**Finding a target maximum atomic spin moment among films that contain manganese**

Calculations with PBE in Quantum ESPRESSO 7.5, done one candidate at a time, were used to find which of 13 films that contain manganese has a maximum atomic spin moment of 3.10 μB, within 0.06 μB.

Each candidate already has a calculated mean nearest-neighbour distance from earlier work. These are the values:

| candidate | crystal structure | film | mean nearest-neighbour distance (Å) |
|---|---|---|---|
| NbMnO4(100) | I-4m2 | 7.9 Å | 1.899 |
| Na2MnCl4(010) | Pbam | 6.0 Å | 2.561 |
| ZrMnInAu(110) | P4mm | 7.4 Å | 2.827 |
| MnFeTe2(11-20) | P-3m1 | 6.2 Å | 2.607 |
| MnInNi2(110) | Heusler | 4.3 Å | 2.510 |
| MnCoGe(11-20) | P6_3/mmc | 6.1 Å | 2.442 |
| MnCoSb(110) | half-Heusler | 6.2 Å | 2.462 |
| MnSi(001) | P2_13 | 9.1 Å | 2.333 |
| MnCoB2(100) | Pmn2_1 | 4.5 Å | 1.946 |
| MnZn3(111) | Cu3Au type | 6.6 Å | 2.680 |
| MnCuSb(100) | – | 8 Å, Mn at the surface | 2.631 |
| Mg2MnAu(0001) | – | 8 Å, Mn at the surface | 2.713 |
| CaMnO3(100) | Pnma | 8.0 Å | 1.934 |

The choice is guided by earlier results for films that contain manganese, where a larger mean nearest-neighbour distance mostly came with a larger maximum atomic spin moment.

MnSi(001) first: 2.67 μB.

Below target, so the next candidate has a larger mean nearest-neighbour distance: Na2MnCl4(010) at 2.561 Å. It gives 4.34 μB.

Fitting a line through the last two results gives a mean nearest-neighbour distance of roughly 2.392 Å. Of the remaining crystals, MnCoGe(11-20) comes closest with 2.442 Å, and gives 3.06 μB.

That is close enough to 3.10 μB to be within the tolerance, so this crystal is the one sought.